# Finding the biaxial strain in the (0001) plane that gives Si3Ge (P3m1) a chosen mean nearest-neighbour distance

Here the task is to find the biaxial strain in the (0001) plane that brings the mean nearest-neighbour distance of Si3Ge (P3m1) to 2.382 Å, with a tolerance of 0.002 Å. The runs are done with Tersoff in LAMMPS. The runs I have available cover -2.4, -1.2, 0, +1.2 and +2.4 % and nothing in between.

Starting at 0 %, I find 2.366 Å. So far the result is too low, and I know that stretching a crystal usually moves its atoms apart. That points me to +2.4 %. It gives 2.381 Å. The result lies within the tolerance of the target, so I am done after two runs.